# Finding a wanted effective electron mass among crystals that contain tellurium

Calculations with r2SCAN in GPAW are run on 10 crystals that contain tellurium, one after the other, until one has an effective electron mass of 0.46 mₑ within 0.02 mₑ. For each candidate, the minimum direct gap from earlier calculations is shown in the table.

```
candidate     structure  minimum direct gap (eV)
Zn4Hg2Te4SeS         C2                     0.70
TiTeH2O6            R-3                     2.97
Al2TeS2          I4_1md                     3.28
Na2Li2TeSe          R3m                     2.70
Al2CdTe4            I-4                     2.21
Cs2TeBr6          Fm-3m                     2.48
Cs2TeI6           Fm-3m                     1.89
Mg3CdTeS3          P3m1                     1.48
GaAgTe2           I-42d                     0.75
NaLiY2Te4            Cm                     1.39
```

The choice is guided by earlier results for crystals that contain tellurium. In these, the effective electron mass is mostly larger where the minimum direct gap is larger. Al2TeS2 is calculated first. The effective electron mass is 0.51 mₑ. The value is above the target, so we pick a smaller minimum direct gap. TiTeH2O6 has 2.97 eV and gives 1.29 mₑ. Contrary to the rule of thumb, the result for TiTeH2O6 moved away from the target. The minimum direct gap is not the only factor here. We go on. To bring the value down, a crystal with a smaller minimum direct gap is chosen. This is GaAgTe2 (0.75 eV), which gives 0.08 mₑ. The linear estimate for the minimum direct gap is about 1.45 eV. Mg3CdTeS3 comes closest among the remaining candidates, at 1.48 eV. Result: 0.25 mₑ. A straight line through the last two results puts the target at a minimum direct gap of about 2.38 eV. Of those left, Cs2TeBr6 is nearest, with 2.48 eV. It gives 0.46 mₑ. This crystal matches the target. No further candidates are needed.